Target: change in volume per atom of 1.701 %, tolerance 0.100 %. Candidates: 10 selenium-doped crystals that contain phosphorus. Method: HSE06. Program: the unnamed code. Calculations are made one candidate at a time. Table: distance to the site's neighbours of each candidate, taken from earlier calculations.

| candidate | crystal structure | defect | mean distance to neighbours (Å) |
|---|---|---|---|
| Mg2PN3 | Cmc2_1 | Se-doped, cell of 36 atoms | 2.22 |
| CuPN2 | I-42d | Se-doped, cell of 40 atoms | 2.20 |
| In7As4P3 | R3 | Se-doped, cell of 28 atoms | 2.75 |
| CdSiP2 | I-42d | Se-doped, cell of 40 atoms | 2.66 |
| GaIn4SbP4 | R3m | Se-doped, cell of 30 atoms | 2.70 |
| Zn2PN3 | Cmc2_1 | Se-doped, cell of 36 atoms | 2.32 |
| Na3InP2O8 | C2/m | Se-doped, cell of 42 atoms | 2.18 |
| GaP | zinc blende | Se-doped, cell of 32 atoms | 2.59 |
| ZnGeP2 | I-42d | Se-doped, cell of 32 atoms | 2.52 |
| CdGeP2 | I-42d | Se-doped, cell of 32 atoms | 2.51 |

Among selenium-doped crystals that contain phosphorus, a larger distance to the site's neighbours has mostly gone with a smaller change in volume per atom in earlier results. The next candidate is chosen on this basis.

For Se-doped ZnGeP2, the first crystal calculated, the change in volume per atom comes out as 1.355 %. To raise the result, Se-doped Zn2PN3 is chosen, whose distance to the site's neighbours is smaller (2.32 Å). Its value is 4.702 %. The two most recent results, on a straight line, reach the target at a distance to the site's neighbours of approximately 2.50 Å. Calculated next: Se-doped CdGeP2 (2.51 Å), with 1.650 %. This crystal is the one sought, and the search ends.